This section describes a search among 10 crystals that contain magnesium for one whose formation energy equals -2.002 eV/atom, within 0.090 eV/atom. Each candidate is calculated individually with PBEsol in VASP 6.6.1.

Values of the mean nearest-neighbour distance from earlier calculations are available for each candidate and are shown in the table below.

| candidate | mean nearest-neighbour distance (Å) |
|---|---|
| Mg7CdO8 (P3m1) | 1.9893 |
| MgZn2CdS4 (Cm) | 2.3644 |
| Mg2NiO3 (Immm) | 2.0822 |
| Mg2ZnCdW4O16 (C2) | 1.8890 |
| CaMgTi2O6 (I-42m) | 2.0097 |
| Li2MgTl (Heusler) | 2.8873 |
| Mg3Au8Pd (P-4m2) | 2.7696 |
| MgSnPb3S5 (I4mm) | 2.6970 |
| Mg4TeS3 (Cm) | 2.4885 |
| CsMgAgSe2 (P-4m2) | 2.8824 |

Among crystals that contain magnesium, a larger mean nearest-neighbour distance has mostly been found together with a higher formation energy in earlier results, and the search is directed accordingly. The search begins with CsMgAgSe2. Its formation energy is calculated to be -0.403 eV/atom. Since the result exceeds the target, the next candidate should have a smaller mean nearest-neighbour distance. MgZn2CdS4, at 2.3644 Å, is selected and yields -0.898 eV/atom. As the result is too high, a candidate with a smaller mean nearest-neighbour distance is taken next. For Mg7CdO8 (1.9893 Å), the calculation gives -2.479 eV/atom. A linear estimate from the two most recent results puts the target near a mean nearest-neighbour distance of 2.1025 Å. The nearest remaining candidate is Mg2NiO3 (2.0822 Å), which yields -2.113 eV/atom. After four runs, the workflow stops with no result in the required range. The selection rule, applied to the values computed so far, indicates a mean nearest-neighbour distance between 2.0822 Å and 2.3644 Å for the wanted crystal. None of the candidates not yet computed lies in this range. The value closest to it is -2.113 eV/atom, obtained for Mg2NiO3.